**Locating a target elastic constant C11 among crystals of space group P-43m**

Among 8 crystals of space group P-43m, the search is for one with an elastic constant C11 of 64.86 GPa within 6.00 GPa, using PET-OMat-S calculations in UPET, one candidate at a time. Each candidate's volume per atom, known from earlier calculations, appears in the following table.

```
candidate  volume per atom (Å³)
Cd4SeS3                   27.05
Ti3SiC4                   12.64
Al3BN4                     9.40
Al3BAs4                   20.96
Zn3Cu3P4                  16.89
Li3NbS4                   28.20
Si7Sn                     22.05
Zn3Cd3P4                  21.52
```

For crystals of space group P-43m, earlier results point to a link: a larger volume per atom usually comes with a lower elastic constant C11. The search uses this as a guide. The first candidate is Ti3SiC4, with an elastic constant C11 of 205.60 GPa. This is too high, so a crystal with a larger volume per atom is next: Zn3Cd3P4, with 21.52 Å³. It gives 90.55 GPa. The last two results, joined by a straight line, point to a volume per atom near 23.50 Å³. Next is Si7Sn, whose volume per atom of 22.05 Å³ is closest, and it gives 128.76 GPa. Moving away from the target, the result for Si7Sn goes against the rule of thumb, and the volume per atom is evidently not all that counts. The search goes on. Since the result is above the target, the next candidate has a larger volume per atom. The choice is Cd4SeS3 (27.05 Å³), which gives 63.86 GPa. After four runs, Cd4SeS3 reaches 63.86 GPa and so meets the target of 64.86 GPa.